Using SevenNet-0 in SevenNet, the maximum zone-centre phonon frequency without LO shift is calculated for candidates from 9 crystals that contain ruthenium in turn until one lies within 20.0 cm⁻¹ of 340.1 cm⁻¹.

The following values of the volume per atom come from earlier calculations on the candidates.

| candidate | structure | volume per atom (Å³) |
|---|---|---|
| TiRuO4 | P-42_1m | 10.9 |
| Mn6PdRuN2 | P4/mmm | 11.3 |
| Ru2SiGe | Heusler | 13.5 |
| ScRuBi2O6 | R3 | 13.4 |
| Ta2Ru9W | P4/mmm | 14.9 |
| TaRuO4 | P2_1/c | 10.5 |
| V4CoRu | P4/mmm | 15.0 |
| NiRuSn8 | I-4c2 | 23.3 |
| PdRuGe2 | P2_1 | 15.2 |

The candidates are crystals that contain ruthenium. For such crystals that contain ruthenium, earlier results link a larger volume per atom with a lower maximum zone-centre phonon frequency without LO shift in most cases. The choice relies on this link.

Ru2SiGe is calculated first and gives 169.7 cm⁻¹.

The result is too low, so the next candidate has a smaller volume per atom: TiRuO4, at 10.9 Å³. It gives 703.9 cm⁻¹.

On a linear estimate, the target corresponds to a volume per atom of about 12.7 Å³. Among the candidates not yet tried, ScRuBi2O6 is closest with 13.4 Å³. Its result is 586.4 cm⁻¹.

The search ends without a match. Judging from the results so far and the rule guiding the search, the wanted crystal should have a volume per atom between 13.4 Å³ and 13.5 Å³, but none of the remaining candidates falls in that range. The closest result was that of Ru2SiGe, at 169.7 cm⁻¹.